## A crystal with the wanted minimum direct gap among crystals that contain gallium

To find a minimum direct gap of 0.53 eV within 0.06 eV among 15 crystals that contain gallium, we calculated the candidates one at a time with PBE+D4 in CP2K.

From earlier calculations, the candidates have the following values of mean nearest-neighbour distance:

\begin{tabular}{lrr}
\hline
candidate & structure & mean nearest-neighbour distance (Å) \\
\hline
Ga4AsP3 & P-43m & 2.376 \\
AlGaAg2O4 & Pc & 1.929 \\
Al3GaSb2As2 & Amm2 & 2.532 \\
GaS & R-3m & 2.344 \\
GaBiO3 & C2/m & 2.047 \\
GaInSe2 & R3m & 2.575 \\
Ga4TeSeS2 & R3m & 2.445 \\
GaAlN2 & P-4m2 & 1.907 \\
Al3GaInP5 & Imm2 & 2.382 \\
Ga2TeSe & P-3m1 & 2.516 \\
AlGa2Sb3 & P6\_3mc & 2.659 \\
Ga6Sb3AsP2 & Pmm2 & 2.501 \\
Al3Ga4P3N4 & Cm & 2.017 \\
AlGa2As2P & I-4m2 & 2.412 \\
Al2GaInSb4 & Pm & 2.678 \\
\hline
\end{tabular}

In earlier results for crystals that contain gallium, the ones with a larger mean nearest-neighbour distance have mostly had a smaller minimum direct gap. We use this to pick the next candidate.

We start with GaAlN2, which gives 2.88 eV.

Too high. We move to a larger mean nearest-neighbour distance and try Al2GaInSb4 (2.678 Å), which gives 0.23 eV.

A linear estimate from the last two results points to a mean nearest-neighbour distance of about 2.591 Å. The closest remaining candidate is GaInSe2, at 2.575 Å, and it gives 0.31 eV.

From the last two results, a straight line suggests a mean nearest-neighbour distance of roughly 2.292 Å. We try GaS (2.344 Å), the nearest remaining, and get 1.36 eV.

Going by a linear estimate through the last two results, the target needs a mean nearest-neighbour distance of about 2.527 Å. Next is Al3GaSb2As2, closest at 2.532 Å, which gives 0.54 eV.

That matches the target of 0.53 eV, so the search ends here.